Which of the 16 crystals that contain selenium reaches a minimum direct gap of 1.571 eV, within 0.100 eV? We answer this by calculating candidates one at a time with r2SCAN in VASP.

The candidates and their known mean atomic mass are listed in the table.

```
candidate	structure	mean atomic mass (u)
CdHgSeS	Ima2	106.01
TiPtSn2Se8	C2/m	92.68
Nb2Se5	Pbam	82.95
K2Se	antifluorite	52.39
Mg3TeSe2	P6_3mc	59.74
ZrHfSe4	Pmmn	97.60
Pb8Se5S3	P2/m	134.29
ZnSn2Pb3Se6	P4mm	116.52
Sn2Pb3Se4S	R3m	120.70
MgZn3CdSe5	R3m	72.77
PbSe2O5	P2_1/c	55.64
HgPbTeSe	R3m	153.59
Si4Se7S	C2	58.10
BaAg2Se2	I4/mmm	102.20
GaInCdSe4	I-4	87.55
CaSe2	I4/mmm	66.01
```

Within crystals that contain selenium, earlier results link a higher mean atomic mass to a smaller minimum direct gap in most cases. This relation shapes the choice of candidates.

For the first candidate, BaAg2Se2, the result is 1.277 eV. Since the value is too low, we picked TiPtSn2Se8, which has a lower mean atomic mass of 92.68 u. The result is 0.333 eV. For TiPtSn2Se8 the value went the wrong way, which shows that the mean atomic mass alone does not decide the outcome. Since the value is too low, we picked Si4Se7S, which has a lower mean atomic mass of 58.10 u. The result is 2.950 eV. The last two results define a straight line that reaches the target at a mean atomic mass of about 76.32 u. Among those left, MgZn3CdSe5 is closest (72.77 u), and its result is 1.546 eV. With this value inside the tolerance, the search is complete and this crystal is the answer.